Problem: 16 crystals that contain indium are candidates for a formation energy of -0.7964 eV/atom, within 0.0900 eV/atom. We calculate them one by one with SevenNet-0+D3(BJ) in SevenNet. Below, mean nearest-neighbour distance for each candidate, taken from earlier calculations.

| candidate | structure | mean nearest-neighbour distance (Å) |
|---|---|---|
| In2TeSe | P-3m1 | 2.76 |
| Ga2InN3 | Immm | 2.13 |
| InB6N7 | Fmm2 | 1.48 |
| Y4AlGaIn4N10 | P2/m | 2.29 |
| In4TeSeS2 | P3m1 | 2.64 |
| Y2GaInO6 | P-6m2 | 2.07 |
| AlGaIn2N4 | R3m | 2.00 |
| GaIn3TeSe3 | Cm | 2.61 |
| AlInO3 | R3 | 1.95 |
| Ga7InS8 | P3m1 | 2.37 |
| GaInS2 | P6_3mc | 2.44 |
| InTe | R3m | 2.83 |
| In8As3P5 | Pm | 2.56 |
| GaIn3O6 | R-3 | 2.07 |
| In2Sb2Te3Se3 | Cm | 2.84 |
| GaInSe2 | R3m | 2.57 |

Use the trend found earlier for crystals that contain indium: a larger mean nearest-neighbour distance mostly means a higher formation energy. First, InTe. Its formation energy comes out as -0.2758 eV/atom. Since the value is too high, GaInSe2 follows, its mean nearest-neighbour distance being smaller at 2.57 Å. It yields -0.5160 eV/atom. A linear estimate places the target at about 2.27 Å in mean nearest-neighbour distance. Of the remaining crystals, Y4AlGaIn4N10 (2.29 Å) is nearest. Result: -0.8061 eV/atom. Its value matches -0.7964 eV/atom within the tolerance, so this is the crystal looked for.